## Which of the crystals that contain cerium has the wanted formation energy

Here 10 crystals that contain cerium are searched for a formation energy of −1.0542 eV/atom, within 0.1000 eV/atom. PBEsol runs in VASP 6.6.1 take them one after another.

Candidates with their known mean atomic mass:

| candidate | structure | mean atomic mass (u) |
|---|---|---|
| Ce2MnN2Cl2 | I4/mmm | 62 |
| CeIr2P2 | P4/nmm | 117 |
| CeZn2In3Rh | P-4m2 | 103 |
| LaCeO3 | P3m1 | 65 |
| CeIr3B2 | P6/mmm | 123 |
| Ce2BeAs2Te | P-6m2 | 94 |
| Rb3CeF6 | Fm-3m | 51 |
| CeAgSn | P6_3mc | 122 |
| CeGa2 | P6/mmm | 93 |
| CeSO | half-Heusler | 63 |

For crystals that contain cerium, a higher mean atomic mass has mostly come with a higher formation energy in earlier results, and the choice uses this.

1. The first candidate is LaCeO3. Its formation energy comes out as −3.4156 eV/atom.
2. Too low. A crystal with a higher mean atomic mass comes next: CeAgSn, at 122 u. It gives −0.4832 eV/atom.
3. The last two points suggest, on a straight line, a mean atomic mass of about 111 u. With 117 u, CeIr2P2 is the closest remaining choice, giving −1.0830 eV/atom.

This is the crystal that was looked for.